The task is to find the strain along [110] under uniaxial stress at which AlInP2 (P-4m2) has a uniaxial stress of −0.8 GPa, to within 0.1 GPa. The answer is sought through PET-OMat-S calculations in UPET. Runs can be performed only at -1.6, -0.8, +0.8 and +1.6 %.

The initial run is made at +0.8 % and gives 0.6 GPa. The search has so far produced a value that is too high. Because more stretching needs more tensile stress, it proceeds to −1.6 %, where the result is −1.0 GPa. The target falls between the results at −1.6 % and +0.8 %. The setting −0.8 % lies between them, and there the result is −0.5 GPa. Settings −1.6 % and −0.8 %, which are neighbours, give results either side of −0.8 GPa, and neither lies within the tolerance, so no setting is found. The closest result is that of −1.6 %, namely −1.0 GPa. A straight-line estimate puts the target at about −1.28 %.